Finding a crystal with a target volume per atom among crystals of space group Cmmm

I looked for a crystal among 14 crystals of space group Cmmm whose volume per atom is 15.10 Å³ to within 0.20 Å³, computing one at a time with PBE+U in VASP 6.6.1. The table gives the mean atomic mass, known beforehand for all candidates.

```
candidate    mean atomic mass (u)
NaLa4CoO8                      55
Ca2VCu2O5                      34
Eu2Mg16Pt7                     82
Ca4NiMoO8                      32
La4FeAgO8                      61
Sr4MnOsO8                      52
Ba2VCu2O5                      53
LiLa4VO8                       53
Sr2CoBi2O6                     68
Rb4Mn3CdF12                    42
FePtRu2O6                      55
Eu2GaPt9                      177
RbFe2F7                        33
K2GdNb5O15                     41
```

Among crystals of space group Cmmm, those with a higher mean atomic mass have mostly had a larger volume per atom in earlier results. That guides which candidate to try.

First candidate Sr2CoBi2O6, result 15.77 Å³.

Since the value is too high, the next candidate is NaLa4CoO8, whose mean atomic mass is lower (55 u). Result: 13.94 Å³.

By a linear estimate the target needs a mean atomic mass of about 63 u. I ran La4FeAgO8 (61 u), the nearest remaining, and got 15.17 Å³.

It matches 15.10 Å³, which ends the search after three runs.